**Finding a crystal with a given density among crystals of space group P-6m2**

Our task is to find a crystal. It should have a density of 9.138 g/cm³, within 0.200 g/cm³. The candidates are 11 crystals of space group P-6m2, and we calculate them one by one with rev-vdW-DF2 in VASP 6.6.1.

We already know the mean atomic mass of each candidate. They are shown in the table below.

```
candidate  mean atomic mass (u)
W3MoTe8                  139.02
WMoSb2Cl2                 99.04
HfTeSe                   128.35
TaWTe4                   145.86
TaMoTe2S2                 99.37
FeBN2                     23.67
HfZnGa2O6                 47.93
TaCrTe4                  123.89
TaMoTe4                  131.22
ScGa2BN4                  31.41
GaN                       41.87
```

Here is a useful pattern from earlier results. Among crystals of space group P-6m2, the density is mostly higher when the mean atomic mass is higher. This guides the search.

The search starts at HfZnGa2O6. There the density is 6.753 g/cm³.

This result is too low. So we pick a crystal with a higher mean atomic mass. We choose TaMoTe2S2, whose mean atomic mass is 99.37 u. It gives 7.659 g/cm³.

This falls short of the target. Next we look for a higher mean atomic mass. We take TaMoTe4, whose mean atomic mass is 131.22 u. It yields 8.357 g/cm³.

The value lies below the target. The next candidate should have a higher mean atomic mass. TaWTe4 has 145.86 u, and it gives 9.154 g/cm³.

This crystal is the one we wanted. The search ends after four runs.